Screening crystals of three elements for a target maximum zone-centre phonon frequency without LO shift

Which of 13 crystals of three elements reaches a maximum zone-centre phonon frequency without LO shift of 505 cm⁻¹ within 10 cm⁻¹? We answer this by calculating each candidate in turn with PBE+D3 in CP2K 2026.2.

Earlier calculations give the volume per atom of each candidate, as the table lists.

| candidate | structure | volume per atom (Å³) |
|---|---|---|
| GaInS2 | R3m | 24.19 |
| BaLiBi | P-62m | 33.99 |
| LuGa3O6 | Cm | 12.05 |
| LiSbS2 | R-3m | 20.33 |
| HgPbSe2 | R3m | 32.32 |
| In2SbAs | P3m1 | 32.53 |
| Al2AsP | R3m | 21.87 |
| Al3Sb2As | I-4m2 | 27.50 |
| LiSbTe2 | R-3m | 28.18 |
| GaInTe2 | P-6m2 | 33.93 |
| GePb3C2 | Imm2 | 22.92 |
| Li3BrO | Pm-3m | 12.13 |
| K4HI3 | P4/mmm | 40.69 |

Earlier work on crystals of three elements shows the maximum zone-centre phonon frequency without LO shift mostly falling as the volume per atom rises, so candidates with a larger volume per atom are expected to have a lower maximum zone-centre phonon frequency without LO shift.

We begin with LuGa3O6, which gives 710 cm⁻¹.

The result exceeds the target. We therefore pick GaInS2, whose volume per atom is larger at 24.19 Å³, and obtain 322 cm⁻¹.

From a linear estimate, the target lies at a volume per atom of about 18.46 Å³. Among the candidates left, LiSbS2 is closest with 20.33 Å³, giving 294 cm⁻¹.

Against expectation from the volume per atom, the value for LiSbS2 lies further from the target. We carry on with the search. Since the value lies below the target, we choose a smaller volume per atom and calculate Li3BrO (12.13 Å³), which gives 507 cm⁻¹.

This crystal meets 505 cm⁻¹, and the search concludes.